## Which of the crystals of space group Imma has the wanted mean nearest-neighbour distance

The task is to find which of 12 crystals of space group Imma has a mean nearest-neighbour distance of 1.86 Å, give or take 0.03 Å. Each candidate is calculated in turn with PBE, using VASP.

We already know the mean atomic mass of all candidates. The table lists it.

```
candidate  mean atomic mass (u)
W2Si3Ge                    87.4
SrZrO3                     45.4
Si5Ge2                     40.8
Sc3GaN4                    32.6
WMo                       139.9
BaSnS3                     70.4
PdGeO2                     52.8
VMnCoS4                    41.9
HfCrW                     138.1
Si5C2                      23.5
AlCu                       45.3
InGaZnO4                   44.8
```

Previous results for crystals of space group Imma point to a pattern. Those with a higher mean atomic mass tend to have a larger mean nearest-neighbour distance, and this pattern steers the search.

Starting with W2Si3Ge, we find a mean nearest-neighbour distance of 2.62 Å. The last result lies above the target, which calls for a lower mean atomic mass. The candidate Sc3GaN4, at 32.6 u, yields 2.18 Å. To bring the value down toward the target, we take Si5C2, with a lower mean atomic mass of 23.5 u. Its result is 1.88 Å. This is close enough to the target of 1.86 Å, so this crystal is the one the search was looking for, found after three runs.